## Searching films that contain magnesium for a target ionisation energy

The question is which of 12 films that contain magnesium comes within 0.060 eV of an ionisation energy of 4.909 eV. Calculations with LDA in Quantum ESPRESSO check one candidate at a time. The table lists the band gap of every candidate, taken from earlier calculations.

| candidate | crystal structure | film | band gap (eV) |
|---|---|---|---|
| MgGaInO4(11-20) | R3m | 5.0 Å | 1.70 |
| MgSnSeS(11-20) | R3m | 7.8 Å | 1.21 |
| MgCdO2(001) | – | 8 Å, Cd at the surface | 0.17 |
| MgSiO3(10-11) | R-3 | 3.9 Å | 2.90 |
| MgCdTe2(11-20) | P3m1 | 6.8 Å | 2.12 |
| MgHgSe2(11-20) | P3m1 | 4.3 Å | 2.07 |
| MgZnO2(110) | P4/mmm | 6.3 Å | 1.28 |
| Mg3ZnS4(110) | P4/mmm | 12.7 Å | 1.16 |
| Mg4ZnO5(001) | Immm | 22.1 Å | 2.04 |
| MgZnSe2(11-20) | R3m | 8.1 Å | 2.22 |
| MgSn2Br6(10-10) | P-31m | 18.2 Å | 1.79 |
| MgZn2S3(010) | Cc | 11.5 Å | 2.58 |

Among films that contain magnesium, earlier results show that a larger band gap mostly goes with a higher ionisation energy. This guides the choice.

The first calculation treats MgSiO3(10-11) and yields 5.562 eV.

The value is too high. Next comes MgZnSe2(11-20), with a smaller band gap of 2.22 eV, and it gives 6.111 eV.

The rule of thumb fails for MgZnSe2(11-20), whose result lies further from the target. Other factors than the band gap matter too. Since the value is too high, we choose MgSnSeS(11-20), whose band gap is smaller at 1.21 eV. Its result is 4.885 eV.

That is within the tolerance, so this crystal is the one sought. The search stops here.